Screening crystals of space group Pm by formation energy

We search 16 crystals of space group Pm for a formation energy of -0.77 eV/atom. The tolerance is 0.04 eV/atom. Candidates are calculated one at a time with PBE+D3(BJ) in VASP. The following table lists the mean nearest-neighbour distance of the candidates. All values come from earlier calculations.

```json
[
  {"candidate": "Sb2P2Te3Se3", "mean nearest-neighbour distance (Å)": 2.59},
  {"candidate": "GeSn3Se7S", "mean nearest-neighbour distance (Å)": 2.63},
  {"candidate": "Hf4Te2Se3S3", "mean nearest-neighbour distance (Å)": 2.61},
  {"candidate": "ScVAs3I3", "mean nearest-neighbour distance (Å)": 2.63},
  {"candidate": "Al8Se5S3", "mean nearest-neighbour distance (Å)": 2.37},
  {"candidate": "HfVSe3S", "mean nearest-neighbour distance (Å)": 2.48},
  {"candidate": "Li2TeH2O", "mean nearest-neighbour distance (Å)": 1.57},
  {"candidate": "HfSnTe2Se2", "mean nearest-neighbour distance (Å)": 2.74},
  {"candidate": "GaInS2", "mean nearest-neighbour distance (Å)": 2.38},
  {"candidate": "Sb4TeSe3S2", "mean nearest-neighbour distance (Å)": 2.77},
  {"candidate": "Sn2I3Br3", "mean nearest-neighbour distance (Å)": 2.89},
  {"candidate": "NbWS4", "mean nearest-neighbour distance (Å)": 2.42},
  {"candidate": "ScSb3Te4Se2", "mean nearest-neighbour distance (Å)": 2.87},
  {"candidate": "InBiSbAsTe5Se", "mean nearest-neighbour distance (Å)": 2.92},
  {"candidate": "Cd3HgS4", "mean nearest-neighbour distance (Å)": 2.54},
  {"candidate": "Bi2SbAsS4I4", "mean nearest-neighbour distance (Å)": 2.71}
]
```

Among crystals of space group Pm, a larger mean nearest-neighbour distance mostly goes with a higher formation energy. Earlier results show this. It guides which candidate to try next. The first candidate is Sb2P2Te3Se3. Its formation energy comes out as 0.00 eV/atom. Above the target, so we move to a smaller mean nearest-neighbour distance. Li2TeH2O (1.57 Å) yields -0.96 eV/atom. Below the target, so we move to a larger mean nearest-neighbour distance. Al8Se5S3 (2.37 Å) yields -0.75 eV/atom. This is the crystal we were looking for. Its result matches the target, -0.77 eV/atom.